To determine which of 9 films with (11-20) faces that contain phosphorus has an electron affinity of 4.42 eV (tolerance 0.02 eV), successive PBEsol calculations were performed in VASP, one candidate at a time.

The table below gives the band gap of every candidate as known from previous calculations.

| candidate | crystal structure | film | band gap (eV) |
|---|---|---|---|
| AlGaInP3(11-20) | P3m1 | 9.9 Å | 0.97 |
| AlIn2P2N(11-20) | P3m1 | 3.8 Å | 1.83 |
| AlGa2P3(11-20) | P3m1 | 3.9 Å | 1.89 |
| Cd2PI(11-20) | P3m1 | 6.5 Å | 1.54 |
| AlGaSbP(11-20) | R3m | 4.2 Å | 1.62 |
| In3AsPN(11-20) | P3m1 | 4.0 Å | 1.53 |
| Ga3As2P(11-20) | P3m1 | 7.9 Å | 0.97 |
| GaBP2(11-20) | P3m1 | 3.5 Å | 1.21 |
| In3SbAsP(11-20) | P3m1 | 4.4 Å | 1.45 |

For films with (11-20) faces that contain phosphorus, previous calculations indicate that those with a larger band gap mostly have a smaller electron affinity, and the next candidate was chosen on this basis.

We began with Cd2PI(11-20), for which the electron affinity was calculated to be 3.87 eV.

With the result below the target, the search moved to AlGaInP3(11-20), whose band gap is smaller at 0.97 eV, and obtained 4.43 eV.

This crystal thus satisfies the target of 4.42 eV and concludes the search.